## Finding a target volume per atom among crystals of space group P2_13

Our goal is a volume per atom of 15.6 Å³, within 0.7 Å³, and the candidates are 14 crystals of space group P2_13. Each is calculated separately with PBE using the unnamed code. We already have the mean atomic mass for all candidates, and it is listed below.

```json
[
  {"candidate": "Ge", "mean atomic mass (u)": 72.6},
  {"candidate": "Na3SbTe3", "mean atomic mass (u)": 81.9},
  {"candidate": "MnSi", "mean atomic mass (u)": 41.5},
  {"candidate": "WBi", "mean atomic mass (u)": 196.4},
  {"candidate": "BaMo", "mean atomic mass (u)": 116.6},
  {"candidate": "NaSc", "mean atomic mass (u)": 34.0},
  {"candidate": "Zn", "mean atomic mass (u)": 65.4},
  {"candidate": "PdBr", "mean atomic mass (u)": 93.2},
  {"candidate": "MgB", "mean atomic mass (u)": 17.6},
  {"candidate": "RuSi", "mean atomic mass (u)": 64.6},
  {"candidate": "InSe", "mean atomic mass (u)": 96.9},
  {"candidate": "SrB", "mean atomic mass (u)": 49.2},
  {"candidate": "FeSi", "mean atomic mass (u)": 42.0},
  {"candidate": "BO", "mean atomic mass (u)": 13.4}
]
```

The choice of candidates is guided by what earlier results show for crystals of space group P2_13, namely that those with a higher mean atomic mass mostly have a larger volume per atom.

The first candidate is BO, and its volume per atom comes out as 11.9 Å³. Since the value lies below the target, we turn to a crystal with a higher mean atomic mass, namely MnSi with 41.5 u, and obtain 11.5 Å³. The calculation for MnSi goes against the rule of thumb, since the result moved away from the target. Other factors besides the mean atomic mass matter, but we continue the search. Being below the target, the result points toward a higher mean atomic mass, so we calculate Zn (65.4 u) and find 15.2 Å³. Because this result meets the target of 15.6 Å³ within the tolerance, this crystal is the one the search was after.